### Identifying a crystal with the target Young's modulus among crystals of 5 elements

The aim is to find, among 15 crystals of 5 elements, a crystal whose Young's modulus is within 8 GPa of 108 GPa. Each candidate is calculated in turn with MACE-MPA-0 in MACE.

From earlier calculations, the candidates have the following formation energies.

```
candidate      structure  formation energy (eV/atom)
ZrHfNbGeO8          P222                     -2.9277
Al2In2Sb2PN         P3m1                     -0.1207
AlGaIn2SbAs3         R3m                     -0.2421
ZnAl3GaCdO8          P-1                     -2.3157
Y2Re4SiGeC2         Amm2                     -0.4204
LuY3Si6N8O6           Cm                     -2.1912
Ba3LaTaAl3O12       Amm2                     -3.0688
NaLi2Ga3Se3S3       P31m                     -0.7821
ScInSiGeO7            P1                     -2.5475
Ba4ZrHf2TiO12     I4/mmm                     -3.4112
Ba2LaInCu2O7        Pmm2                     -2.0945
Si2GePbN4O2           P1                     -0.8732
HfSiGeSnO8            C2                     -2.4157
Cu2SiGeAs2S2         R3m                     -0.2555
AlGaInSb2As         C222                      0.0384
```

Since earlier results for crystals of 5 elements show that a higher formation energy mostly goes with a lower Young's modulus, the choice follows this trend. The first candidate, AlGaInSb2As, gives 43 GPa. This is too low, so a crystal with a lower formation energy follows: NaLi2Ga3Se3S3 (-0.7821 eV/atom), which gives 54 GPa. A lower formation energy should raise the result, so Ba2LaInCu2O7 (-2.0945 eV/atom) is calculated next, giving 114 GPa. The search therefore ends here, with this crystal as the one sought.